The task is to determine at which share of Cl replaced by Br the density of Ca2AsCl (P3m1) comes to 2.813 g/cm³ within 0.030 g/cm³. Each run is a PBEsol calculation in VASP. Runs are available only at 0, 33.3, 66.7 and 100 %, and no intermediate settings may be used.

The first run, at 66.7 %, gives 3.022 g/cm³. Because the value is too high and one point fixes no direction, we take a second point at 100 %, where we find 3.168 g/cm³. Drawing a straight line through the last two results, we expect the target near 19 %. We therefore run at 33.3 %, the closest setting available, and obtain 2.872 g/cm³. We are closer but not yet there, so we continue in the same direction to 0 %, where we find 2.717 g/cm³. No available setting meets the tolerance. The target of 2.813 g/cm³ lies between the results for the neighbouring settings 0 % and 33.3 %, but both miss it by too much. Of the two, 33.3 % comes closest, giving 2.872 g/cm³, and a straight-line interpolation between them places the target at about 21 %.